The net spin moment per atom was to come to 0.113 μB, within 0.010 μB, for one of 16 crystals that contain selenium. The candidates were calculated singly with r2SCAN+rVV10 in VASP. Relaxation of the structures had been done with rev-vdW-DF2, ahead of the calculations listed here.

The table below lists the density of states near the Fermi level of each candidate, taken from earlier calculations.

| candidate | DOS within 0.2 eV of the Fermi level (states/eV per atom) |
|---|---|
| TiVPtSe6 (P3m1) | 0.37 |
| PdReSe2S2 (P3m1) | 0.44 |
| ReWSe4 (P-6m2) | 0.36 |
| HfVPtSe6 (P3m1) | 0.31 |
| Re2Te3Se (P3m1) | 0.46 |
| VReTe2Se2 (P-6m2) | 0.41 |
| VSnSe2S2 (Pm) | 0.44 |
| VMoTe2Se2 (P3m1) | 0.11 |
| ReSnSe4 (P-3m1) | 0.36 |
| VSn2SeS5 (P3m1) | 0.20 |
| FeNiTeSe (Pmm2) | 0.96 |
| ZrVPtSe6 (P3m1) | 0.33 |
| ReSnSe4 (P2/m) | 0.43 |
| VMoTe2Se2 (P-6m2) | 0.08 |
| VPtTe2Se2 (P2/m) | 0.49 |
| VReSe2S2 (P-6m2) | 0.43 |

The choice was guided by earlier results for crystals that contain selenium, in which a higher density of states near the Fermi level mostly went with a larger net spin moment per atom. The calculation for TiVPtSe6, taken first, gave 0.128 μB. Too high, so the search moved to a lower density of states near the Fermi level, choosing ReWSe4 at 0.36 states/eV per atom. It gave 0.166 μB. With ReWSe4, the result moved away from the target despite its density of states near the Fermi level. The rule of thumb did not hold here, and the search went on. Since the value exceeded the target, HfVPtSe6, with its lower density of states near the Fermi level of 0.31 states/eV per atom, was taken next, giving 0.134 μB. This was too high, so a crystal with a lower density of states near the Fermi level came next: VSn2SeS5, whose density of states near the Fermi level was 0.20 states/eV per atom. It gave 0.113 μB. This crystal met the target within the tolerance, so the search ended here.